### A target ionisation energy among films that contain indium

Among 12 films that contain indium, I searched for one whose ionisation energy is 5.52 eV to within 0.09 eV. Each candidate was calculated separately with r2SCAN+D3(BJ) in the unnamed code.

The band gap of each candidate is known from earlier calculations and is listed below.

| candidate | crystal structure | film | band gap (eV) |
|---|---|---|---|
| YGaIn2N4(010) | Cm | 3.6 Å | 1.770 |
| GaInO3(10-11) | R-3 | 8.6 Å | 1.746 |
| Ga2InN3(110) | – | 10 Å, In at the surface | 0.444 |
| ScInCu2O4(11-20) | P-3m1 | 4.9 Å | 0.676 |
| GaIn2AsP2(010) | Cc | 12.3 Å | 1.354 |
| GaInAsP(11-20) | R3m | 6.2 Å | 0.721 |
| ZnAlInO4(11-20) | R3m | 8.2 Å | 2.279 |
| GaInP2(11-20) | P3m1 | 10.0 Å | 1.681 |
| GaInS3(11-20) | R3c | 6.4 Å | 1.655 |
| AlGaInAs3(010) | Imm2 | 6.2 Å | 0.502 |
| InCuSe2(110) | I-42d | 10.2 Å | 0.813 |
| InBiO3(11-20) | R3c | 8.8 Å | 2.550 |

Among films that contain indium, earlier results indicate that a larger band gap usually comes with a higher ionisation energy. This tells me which candidate to try.

1. Starting candidate: GaInO3(10-11), result 6.56 eV.
2. To bring the value down, I picked InCuSe2(110), with a smaller band gap (0.813 eV), and got 5.13 eV.
3. Since the value falls short of the target, I took GaIn2AsP2(010), whose band gap is larger at 1.354 eV. The result was 5.37 eV.
4. The two latest results, joined by a straight line, point to a band gap of roughly 1.692 eV. I chose GaInP2(11-20), whose band gap of 1.681 eV is closest, and got 5.49 eV.

This crystal is the one I was looking for.